Adjusting share of Ge replaced by Si to reach a set lattice parameter c for ZrGe2 (Cmcm)

This section looks for the share of Ge replaced by Si at which the lattice parameter c of ZrGe2 (Cmcm) is 7.732 Å, within 0.010 Å. All runs use PW91 in SIESTA. The accessible settings are limited to 0, 25, 62.5, 75 and 100 %, and no intermediate values can be run.

The search starts at 0 %, which gives 7.852 Å.

With the first run at the end of the available range and its result too high, all remaining candidates lie on one side. 62.5 % is tried next and gives 7.736 Å. This meets the target of 7.732 Å within the tolerance, and no further runs are needed after two runs.